The aim is to find the biaxial strain in the (001) plane that brings the mean nearest-neighbour distance of KTaO3 (cubic perovskite) to 2.1788 Å, to within 0.0030 Å. Each run is a calculation with r2SCAN in VASP 6.6.1. Calculations are available only at -2.4, -1.2, 0, +1.2 and +2.4 %.

Starting at 0 %, the result is 2.1635 Å. The value found up to this point is too low. Stretching a crystal usually moves its atoms apart, so the search moves to +1.2 %, where the result is 2.1719 Å.

A linear estimate from the two latest runs gives about +2.2 %. Running at +2.4 %, the closest available setting, yields 2.1807 Å. That is close enough to the target of 2.1788 Å, and the search stops here.